Which of the sheets that contain bismuth has the wanted electron affinity?

In this part we want to find which of 10 sheets that contain bismuth has an electron affinity of 4.88 eV, within 0.04 eV. The electron affinity is calculated for one candidate at a time with LDA in CP2K 2026.2. Earlier calculations give us the mean nearest-neighbour distance of each candidate, listed in the following table.

```
candidate             form  mean nearest-neighbour distance (Å)
ScBiTe2Se     single layer                                2.853
Bi2Te2Se          2 layers                                3.029
MnBiSbTe4     single layer                                2.921
BiSbI6        single layer                                3.015
Bi3SbTeSe5    single layer                                2.851
BiBrO         single layer                                2.598
Bi2Sb2Se3S3   single layer                                2.746
Bi2Sb4Te3Se6      2 layers                                2.861
Bi4Se5S       single layer                                2.856
Bi2PICl2      single layer                                2.721
```

For sheets that contain bismuth, a larger mean nearest-neighbour distance usually goes along with a smaller electron affinity, based on earlier results. This helped us choose the next candidate.

1. The first candidate is Bi2Te2Se, and its electron affinity comes out as 4.81 eV.
2. This is too low, so next we tried a crystal with a smaller mean nearest-neighbour distance: BiSbI6, whose mean nearest-neighbour distance is 3.015 Å. It gives 4.15 eV.
3. For BiSbI6, the result moved away from the target, against the rule of thumb, so the mean nearest-neighbour distance is not all that counts. We carried on with the search. With the value below the target, the search moved to Bi3SbTeSe5, a crystal with a smaller mean nearest-neighbour distance (2.851 Å), which gives 5.07 eV.
4. From a straight line through the last two results, the target lies at a mean nearest-neighbour distance of about 2.885 Å. The nearest candidate left is Bi2Sb4Te3Se6, with 2.861 Å, giving 4.89 eV.

Since this is within the tolerance of the target, we can stop here.